### Among crystals that contain magnesium: a crystal with a target formation energy

Here, 15 crystals that contain magnesium are candidates. One of them should have a formation energy of -2.76 eV/atom, within 0.10 eV/atom. The candidates are calculated one by one with MACE-MPA-0, using MACE 0.3.16. Earlier work provides mean nearest-neighbour distance for each candidate, as listed in the following table.

| candidate | structure | mean nearest-neighbour distance (Å) |
|---|---|---|
| Mg2ZrO4 | Imma | 2.058 |
| MgS | rock salt | 2.607 |
| MgTiN2 | P3m1 | 2.032 |
| Mg2HfSiO6 | R3 | 1.896 |
| Mg2TiSnO6 | P4/mmm | 2.072 |
| MgZn4SnO6 | P3m1 | 2.023 |
| MgZn2S3 | P-3m1 | 2.556 |
| Li3Mg2 | C2/m | 2.958 |
| Mg2ZrHfO6 | R3 | 2.056 |
| LaMg2 | P6_3/mmc | 3.311 |
| MgSc2GeO6 | P4/mmm | 1.971 |
| Mg2ZnCdO4 | R-3m | 2.173 |
| Li2MgPb | P6_3/mmc | 2.854 |
| Na2Mg2SbP | Cm | 2.705 |
| LaMg2SbO6 | R-3 | 2.069 |

The choice is guided by earlier results for crystals that contain magnesium. In these, a larger mean nearest-neighbour distance mostly went with a higher formation energy.

For Na2Mg2SbP, taken first, a formation energy of -0.39 eV/atom is found.

The result is too high. A smaller mean nearest-neighbour distance is therefore sought. Mg2HfSiO6 is chosen (1.896 Å), and it gives -3.05 eV/atom.

A linear estimate points to a mean nearest-neighbour distance of about 1.984 Å. Among the remaining crystals, MgSc2GeO6 is closest (1.971 Å). For it, -2.35 eV/atom is found.

The search ends without a match. From the results so far and the search rule, the wanted crystal should have a mean nearest-neighbour distance between 1.896 Å and 1.971 Å. No untried candidate falls in this range. The closest result was obtained for Mg2HfSiO6, at -3.05 eV/atom.